# The volume per atom of crystals that contain oxygen: locating a match

The task: find, among 11 crystals that contain oxygen, a crystal whose volume per atom equals 10.761 Å³ to within 0.100 Å³. SevenNet-l3i5 calculations in SevenNet handle one candidate at a time.

The table below lists the known mean atomic mass of each candidate.

```
candidate   structure  mean atomic mass (u)
Zr4GeO10         Immm                  39.8
Ba2TiSnO6        Amm2                  53.7
HfTiGe2O8        C2/m                  41.6
TiPbTeO2       P4/mmm                  82.9
Zr2HfO6         P-3m1                  50.8
CsLiTa2O6         R3m                  59.8
Cs2TaNbO6      P4/mmm                  63.6
AlAuSb4O12       P2/m                  50.2
ZnGa2PbO6       P-6m2                  50.8
Hf2SiGeO8        Imm2                  48.8
AlInO3            R3c                  38.0
```

For crystals that contain oxygen, earlier results link a higher mean atomic mass mostly to a larger volume per atom. We pick candidates with this in mind.

AlAuSb4O12 comes first. Its volume per atom is 12.520 Å³. The value lies above the target, so the next candidate has a lower mean atomic mass: HfTiGe2O8 at 41.6 u, giving 10.708 Å³. This meets the target 10.761 Å³, so this crystal is the one we look for. The search ends after two runs.